Search over biaxial strain in the (0001) plane for Ga2InBi3 (P3m1). Goal: in-plane stress = -0.5 GPa within 0.1 GPa. Runs: PBEsol, VASP 6.6.1. Runs are available only at -1.6, -0.8, +0.8 and +1.6 %.

At +1.6 %: 1.1 GPa. The result is too high, and more stretching needs more tensile stress. That points to +0.8 %, which was run next and gives 0.6 GPa. From a linear fit to the last two runs, target near -0.96 %. Closest setting -0.8 % gives -0.6 GPa. The result is close enough to -0.5 GPa. Search ends.